This section seeks the biaxial strain in the (100) plane at which ZrHfTi2O8 (C222) attains an in-plane stress of -2.76 GPa, to within 0.30 GPa, using CHGNet 0.3.0 as implemented in the chgnet package. Calculations are available only at -2, -1, +1 and +2 %, so the answer can be given only in terms of these settings.

The first setting tried is +1 %, which gives 1.43 GPa.

The present value is too high. Given that more stretching needs more tensile stress, the appropriate step is towards -2 %, and the run at that setting returned -2.90 GPa.

The target is met at -2 %, where the value comes to -2.90 GPa, and two runs were needed in all.

By interpolation between the runs, a value of exactly -2.76 GPa corresponds to a setting of about -1.90 %.